### Finding the strain along [0001] under uniaxial stress that gives YFe3 (R-3m) a chosen mean nearest-neighbour distance

r2SCAN calculations in the unnamed code are used to find the strain along [0001] under uniaxial stress at which the mean nearest-neighbour distance of YFe3 (R-3m) equals 2.6075 Å to within 0.0009 Å. Runs are available at -0.75, 0, +0.75 and +1.5 % and at no other settings.

The search opens with a run at 0 %, which gives 2.6018 Å.

The value obtained so far is too low. Since stretching a crystal usually moves its atoms apart, the next run uses +0.75 %, which gives 2.6078 Å.

The result is close enough to the target of 2.6075 Å, and no further runs are needed.

By interpolation between the runs, exactly 2.6075 Å would fall at roughly +0.712 %.